We search 14 crystals that contain aluminium for an elastic constant C44 of 96 GPa. The tolerance is 3 GPa. Candidates are calculated one after the other with PET-OMAD-S in UPET.

Earlier calculations give the mean nearest-neighbour distance of each candidate:

| candidate | mean nearest-neighbour distance (Å) |
|---|---|
| ScAlBi2 (R-3m) | 2.942 |
| TiAl (P-3m1) | 2.786 |
| Al2HgTe4 (I-4) | 2.661 |
| Al2GaN3 (P-3m1) | 2.043 |
| La3AlN (Pm-3m) | 2.743 |
| Al3In2As5 (R3m) | 2.489 |
| AlInO3 (R3c) | 1.934 |
| TiNb4AlC2 (P-6m2) | 2.354 |
| Al3Ga2BN6 (P3m1) | 1.819 |
| Y4AlGaN6 (P-3m1) | 2.291 |
| ScAlAu2 (Heusler) | 2.816 |
| Ti2Al2RhRu3 (P4/mmm) | 2.573 |
| TiAlPd2 (Heusler) | 2.675 |
| AlGa3InP5 (R3m) | 2.372 |

The choice follows a trend from earlier results for crystals that contain aluminium: where the mean nearest-neighbour distance is larger, the elastic constant C44 is mostly lower.

1. We start with ScAlBi2. It gives 38 GPa.
2. Since the value is too low, we try AlGa3InP5. Its mean nearest-neighbour distance of 2.372 Å is smaller. The result is 34 GPa.
3. The result for AlGa3InP5 moved away from the target, against the rule of thumb. So mean nearest-neighbour distance is not all that counts. The search goes on. Since the value is too low, we try Al3Ga2BN6. Its mean nearest-neighbour distance of 1.819 Å is smaller. The result is 97 GPa.

The tolerance is met. The search is complete after three runs.